This section searches 10 crystals that contain selenium for one whose elastic constant C11 equals 94 GPa, allowing a deviation of 2 GPa. Each candidate is calculated separately in MACE with MACE-MPA-0+D3(BJ).

Previous calculations have established the volume per atom of each candidate. The table below presents these values.

| candidate | structure | volume per atom (Å³) |
|---|---|---|
| Mg2Cd4Te3Se3 | P3m1 | 31.17 |
| SeI2 | rutile | 40.63 |
| GaInTeSe | P-3m1 | 29.62 |
| GeSn2Se6 | P-31m | 24.36 |
| In2SeS | P6_3mc | 28.79 |
| Zn2Cd2TeSe3 | R3m | 27.15 |
| Hf4SeS7 | P3m1 | 21.87 |
| Sb2Te2Se | R3m | 29.50 |
| InTl3CdAs4Se | R3m | 29.65 |
| MnBi2Te2Se2 | R3m | 28.15 |

For crystals that contain selenium, previous results suggest that the volume per atom and the elastic constant C11 tend to move in opposite directions: those with a larger volume per atom mostly have a lower elastic constant C11. This serves as a guide in the present search.

The search begins with SeI2, for which the calculation gives 17 GPa.

Since the result falls short of the target, the next candidate is chosen with a smaller volume per atom. This is GaInTeSe, with a volume per atom of 29.62 Å³, and its calculation yields 53 GPa.

This value is too low, so a crystal with a smaller volume per atom is considered next: GeSn2Se6, whose volume per atom is 24.36 Å³. It gives 95 GPa.

The deviation from the target lies within the tolerance. This crystal is accordingly the one sought, found after three runs.